**Crystals of four elements: search by formation energy**

The task is to find, among 8 crystals of four elements, one with a formation energy within 0.0600 eV/atom of -0.2811 eV/atom. Each candidate requires a separate PBEsol calculation in CP2K. The following table gives the known mean atomic mass of all candidates.

```
candidate           mean atomic mass (u)
TaNbMo2C2 (P3m1)                      82
NiPd2WSi2 (P3m1)                      85
Hf2TiNb2N5 (R3m)                      66
AlGaFe4B4 (Cmmm)                      36
InCoTeSe (P3m1)                       95
Al5Ni3CuIr (P4mm)                     57
RbHf2GaO6 (P4/mmm)                    61
Ga6SbAsP4 (Pm)                        62
```

Among crystals of four elements, a higher mean atomic mass has in earlier results mostly gone with a higher formation energy. The choice of candidates follows this rule.

Calculation begins with TaNbMo2C2, which gives -0.4156 eV/atom. The result falls short of the target. The next candidate has a higher mean atomic mass: NiPd2WSi2 (85 u), giving -0.2657 eV/atom. This is the crystal sought. The search is complete after two runs.